Which of 12 films that contain mercury has an ionisation energy of 6.518 eV, within 0.040 eV? We calculated the ionisation energy with HSE06 in VASP 6.6.1, one candidate at a time. Structural relaxation had been done with PBEsol before these calculations.

We list below the band gap of each candidate. The values come from earlier calculations.

```
candidate	crystal structure	film	band gap (eV)
Ga10Hg5Te4Se6(010)	–	9 Å, Te at the surface	1.18
CdHgS2(11-20)	P3m1	6.2 Å	2.65
Zn3CdHgS5(11-20)	R3m	5.9 Å	2.82
MgHg2SeS2(11-20)	P3m1	4.2 Å	3.32
Zn3Hg3Se4S2(100)	–	11 Å, S at the surface	1.86
Cd2Hg3Te4Se(100)	Imm2	9.1 Å	1.56
HgS(11-20)	wurtzite	8.3 Å	1.81
HgZnTe2(11-20)	R3m	4.4 Å	2.48
Zn2Hg2SeS3(11-20)	–	8 Å, Se at the surface	2.38
CdHgTeS(11-20)	R3m	8.7 Å	1.70
ZnCdHgTe3(010)	Imm2	9.0 Å	1.91
CdHg2Te2S(010)	–	14 Å, S at the surface	0.83
```

We guided the choice by a trend seen in earlier results for films that contain mercury. Those with a larger band gap mostly show a higher ionisation energy. We began with MgHg2SeS2(11-20), which gives 6.605 eV. To lower the result, we chose Zn3CdHgS5(11-20), whose band gap is smaller (2.82 eV). This gives 6.532 eV. With 6.532 eV, Zn3CdHgS5(11-20) meets the target. This took two runs.